### Finding the thickness of a film with (0001) faces that gives Li3Ga2 (R-3m) the wanted density of states near the Fermi level

Our question is this: which thickness of a film with (0001) faces brings the density of states near the Fermi level of Li3Ga2 (R-3m) to 0.46 states/eV per atom, to within 0.01 states/eV per atom? To find out, we run calculations with MS2 in GPAW 26.7.0. Keep in mind that the structures were first relaxed with r2SCAN, and only then were the values calculated with another method. Only the settings 4.6, 9.2, 13.8 and 18.4 Å can be used for the runs, so we have to pick from this list.

At 13.8 Å, the first calculation gives 0.38 states/eV per atom. The result is too low, but a single run does not show which way to move. A second run at 9.2 Å gives 0.46 states/eV per atom. This result is within the tolerance, and we are done after two runs.